A crystal with an elastic constant C44 of 90.3 GPa, to within 3.0 GPa, is to be found among 14 crystals of the CsCl type. Each candidate is calculated in turn with SevenNet-l3i5 in SevenNet. Listed below, for each candidate, is the mean nearest-neighbour distance as obtained in earlier calculations.

```json
[
  {"candidate": "AlNi", "mean nearest-neighbour distance (Å)": 2.50},
  {"candidate": "TiCu", "mean nearest-neighbour distance (Å)": 2.67},
  {"candidate": "VMn", "mean nearest-neighbour distance (Å)": 2.49},
  {"candidate": "LuAu", "mean nearest-neighbour distance (Å)": 3.06},
  {"candidate": "SrMg", "mean nearest-neighbour distance (Å)": 3.63},
  {"candidate": "ScAl", "mean nearest-neighbour distance (Å)": 2.93},
  {"candidate": "ScRu", "mean nearest-neighbour distance (Å)": 2.78},
  {"candidate": "LiPd", "mean nearest-neighbour distance (Å)": 2.60},
  {"candidate": "FeCo", "mean nearest-neighbour distance (Å)": 2.46},
  {"candidate": "TiAg", "mean nearest-neighbour distance (Å)": 2.83},
  {"candidate": "NbCu", "mean nearest-neighbour distance (Å)": 2.71},
  {"candidate": "AlIr", "mean nearest-neighbour distance (Å)": 2.61},
  {"candidate": "GaNi", "mean nearest-neighbour distance (Å)": 2.52},
  {"candidate": "PtSn", "mean nearest-neighbour distance (Å)": 2.93}
]
```

In the earlier results for crystals of the CsCl type, the elastic constant C44 was mostly lower for crystals whose mean nearest-neighbour distance is larger. This trend guided the order in which candidates were examined.

1. First, VMn is calculated, giving an elastic constant C44 of 49.8 GPa.
2. The last value lies below the target. Moving to a smaller mean nearest-neighbour distance, FeCo (2.46 Å) is calculated, and 91.7 GPa is obtained.

The target 90.3 GPa is thereby met, so this crystal was taken as the one looked for.